Calculations with PBE, run in CP2K 2026.2, can tell us at which thickness of a film with (11-20) faces the electron affinity of Mg2SeS (R3m) comes to 3.320 eV, within a tolerance of 0.010 eV. The crystal structures used here had been relaxed beforehand with a different method, LDA. It helps to keep in mind that the calculations cover just 6.1, 10.1, 14.2 and 18.2 Å, and nothing beyond these settings.

A first calculation at 14.2 Å yields 3.537 eV.

That is too high, and a single run does not show which way to move, so a second run is made at 6.1 Å. It gives 3.317 eV. The value now falls within the accepted range around the target, so the search is complete after two runs.